## Which strain along the line at right angles to a shortest lattice vector under uniaxial stress brings Sb4Te2SeS3 (single layer) to the set band gap

Target: a band gap of 0.65 eV for Sb4Te2SeS3 (single layer), within 0.01 eV, to be reached by adjusting the strain along the line at right angles to a shortest lattice vector under uniaxial stress. Runs use PBEsol in VASP. Calculations are available at -2.4, -1.2, 0, +1.2 and +2.4 % and at no other settings.

A first calculation at 0 % yields 0.60 eV.
The value is below the target. A single run says nothing about direction, so +2.4 % is tried as well and gives 0.49 eV.
Drawing a straight line through the last two results puts the target near −1.1 %. Next run at −1.2 %, the nearest available, gives 0.65 eV.
The search ends with this run, as the result lies within the tolerance.

Runs described so far, listed in the order made:

```
strain (%)  band gap (eV)
0                    0.60
2.4                  0.49
−1.2                 0.65
```